Among 11 crystals that contain fluorine, one with a band gap within 0.3 eV of 2.4 eV is sought. Calculations are performed with PBE in SIESTA for a single candidate at a time. The candidates and their formation energy, as known from earlier calculations, are given in the table below.

```
candidate            formation energy (eV/atom)
LaYF6 (P2/m)                            −4.2070
NaCrF3 (Cmcm)                           −2.5284
BaBrF (P4/nmm)                          −3.3761
Ga4P3F3 (C2)                            −1.1364
NaFeF3 (Cmcm)                           −2.3904
AgAuF4 (I4/mcm)                         −1.1621
LiNbF6 (R-3)                            −3.2434
K2PtF6 (P-3m1)                          −2.2433
PSe2F (Amm2)                            −0.4422
Na3ScCl4F2 (I4/mmm)                     −2.4802
YAl3F12 (Im-3m)                         −3.6588
```

Since earlier results for crystals that contain fluorine show a smaller band gap mostly where the formation energy is higher, the candidates are chosen with this in view. For YAl3F12, the first candidate, the band gap comes out as 6.9 eV. Since the result is too high, the search moves to a higher formation energy. The candidate K2PtF6, whose formation energy is −2.2433 eV/atom, gives 2.4 eV. It is thus the crystal that was sought, and the search ends here.